Which of 16 crystals of space group P4mm has a shear modulus of 23.1 GPa, within 3.0 GPa? We calculate shear modulus for one candidate at a time, at the MACE-MPA-0 level with MACE. From earlier calculations, the volume per atom of every candidate is already known and is given in the following table.

| candidate | volume per atom (Å³) |
|---|---|
| TiFeNiRe | 13.071 |
| Ti3Ta2CuPt4 | 15.644 |
| Co2Ni2Pt3Ru | 13.184 |
| NiPtSiGe | 14.055 |
| FeCo2Ni3 | 11.124 |
| MnNi9PdPt | 11.934 |
| HfTaNbRu3 | 16.433 |
| BaYCuRuO5 | 13.401 |
| SrZrAl4Pd4 | 18.715 |
| ZrTaNbRu3 | 16.733 |
| NbAlNiRu | 14.293 |
| Mn2Cu2SbAs | 16.110 |
| Ta5Co11 | 12.768 |
| YSc4InN6 | 12.408 |
| TiTaNbRu3 | 15.598 |
| NbAlCoRh | 13.997 |

Among crystals of space group P4mm, a larger volume per atom has mostly gone with a lower shear modulus in earlier results. The choice of candidates follows this trend.

For Ta5Co11, the first candidate, the calculated shear modulus is 78.1 GPa. A larger volume per atom is needed, and HfTaNbRu3 (16.433 Å³) is calculated next, returning 44.1 GPa. From a straight line through the two latest points, the target lies near a volume per atom of 18.697 Å³. We calculate SrZrAl4Pd4, at 18.715 Å³, and obtain 22.5 GPa. Matching the target of 23.1 GPa, this crystal is the one sought, found after three runs.